Matching a target density among crystals that contain silicon

Here we search 11 crystals that contain silicon for a density of 3.0 g/cm³, to within 0.2 g/cm³. Each candidate is calculated in turn with TPSS, using VASP. For every candidate, the mean atomic mass is known in advance, as the table shows.

```
candidate  structure  mean atomic mass (u)
SiGe3          P-4m2                    61
MgSiSb2       Pna2_1                    74
MoSi2C3         P3m1                    31
WMoSi4          Cmme                    65
Al3Si       P6_3/mmc                    27
RuSi       CsCl type                    65
ZrHfSiGe          Pm                    93
Si3Ge9Sn4         Cm                    76
SiGe2Pb        P-4m2                    95
TaIrSi2       Pmc2_1                   107
Ti3TaSi4        Pmmm                    55
```

The choice is guided by a trend seen earlier for crystals that contain silicon: those with a higher mean atomic mass tend to have a higher density.

The search opens with Si3Ge9Sn4, and the result is 4.9 g/cm³.

That is too high, so a crystal with a lower mean atomic mass is next: SiGe3, whose mean atomic mass is 61 u. It gives 4.5 g/cm³.

Too high, so the next pick has a lower mean atomic mass. That is Ti3TaSi4, at 55 u, and it comes out at 6.2 g/cm³.

Contrary to the rule of thumb, Ti3TaSi4 moved the result away from the target. Other factors besides mean atomic mass are at work, so the search continues. Since the result is above the target, we pick Al3Si, with a lower mean atomic mass of 27 u. Result: 2.9 g/cm³.

This is the crystal we were looking for, found after four runs.